**Identification of a crystal with a specified minimum direct gap among crystals that contain iodine**

The objective was a minimum direct gap of 4.7 eV, within 0.1 eV, from one of 9 crystals that contain iodine. Candidates were calculated one after another in VASP 6.6.1 with HSE06+D3(BJ). Before these calculations, all structures were relaxed with PBE. The mean atomic mass was known for each candidate in advance:

| candidate | structure | mean atomic mass (u) |
|---|---|---|
| LiI | wurtzite | 66.92 |
| CuI | zinc blende | 95.22 |
| CuI | wurtzite | 95.22 |
| NaI | rock salt | 74.95 |
| AuI | wurtzite | 161.94 |
| AgBiAsI | R3m | 129.67 |
| SrIBr | P4/nmm | 98.14 |
| AgI | wurtzite | 117.39 |
| Cu5AgI6 | Pm | 98.92 |

The candidates were ordered using a trend found in earlier results for crystals that contain iodine: those with a higher mean atomic mass mostly had a smaller minimum direct gap.

1. Run one was done for AgBiAsI and gave 1.1 eV.
2. With the result too low, the search moved to a lower mean atomic mass: LiI (66.92 u), which gave 5.4 eV.
3. The last two results, joined by a straight line, indicated a mean atomic mass of roughly 77.14 u. The next candidate was NaI (74.95 u), giving 4.6 eV.

This crystal fulfilled the target, 4.7 eV, and the search ended after three runs.